The uniaxial stress of TaNb3AsP3 (Pmm2) as a function of strain along [100] under uniaxial stress

Calculations with PBEsol in VASP 6.6.1 serve to find the strain along [100] under uniaxial stress that brings the uniaxial stress of TaNb3AsP3 (Pmm2) to 1.667 GPa, to within 0.400 GPa. Calculations are available only at -1.5, -0.75, +0.75 and +1.5 %, so the answer must be chosen from these settings.

In the first run, at -1.5 %, the value obtained is -3.846 GPa. Because more stretching needs more tensile stress, a value that is too low calls for a move to -0.75 %. That setting gives -1.917 GPa. A straight line through the last two runs reaches the target near +0.64 %. The nearest available setting, +0.75 %, gives 1.904 GPa. The target of 1.667 GPa is thereby reached within the tolerance, after three runs in total.